The question was at which biaxial strain in the (0001) plane CoNiRuSi6 (P3m1) would have a volume per atom of 13.16 Å³, to within 0.02 Å³. Calculations with LDA in VASP were used to answer it. Calculations could be done only for the settings -1.5, -0.75, 0, +0.75 and +1.5 %, and no values between or beyond these were available.

The search began at 0 %, with a result of 13.20 Å³. At this point the value was too high. From physics, stretching a crystal usually gives it more volume. Following this, -0.75 % was run next and gave 13.09 Å³. The search ended without a suitable setting. The target of 13.16 Å³ lay between the results for -0.75 % and 0 %, which are neighbouring settings, but neither result was within the tolerance. The closer one was 0 %, with 13.20 Å³, and a straight line between the two results reached the target at about -0.27 %.